**Volume per atom of In2NiAgAu (P3m1) as a function of share of Ni replaced by Cu**

The question is at which share of Ni replaced by Cu the volume per atom of In2NiAgAu (P3m1) comes to 19.237 Å³ to within 0.030 Å³. It is answered by calculations with r2SCAN in VASP. Only the settings 0, 33.3, 66.7 and 100 % are available for the calculations.

An initial run at 100 % returns 19.555 Å³.

The first run used an end setting of the range and its result was too high, so only settings on one side remain. The next is 66.7 %, which gives 19.416 Å³.

Drawing a straight line through the two latest results puts the target near 24 %, so the next run is at 33.3 %. It gives 19.240 Å³.

With this result inside the tolerance, the search is concluded.

The runs described above are listed below in the order in which they were carried out.

| share replaced (%) | volume per atom (Å³) |
|---|---|
| 100 | 19.555 |
| 66.7 | 19.416 |
| 33.3 | 19.240 |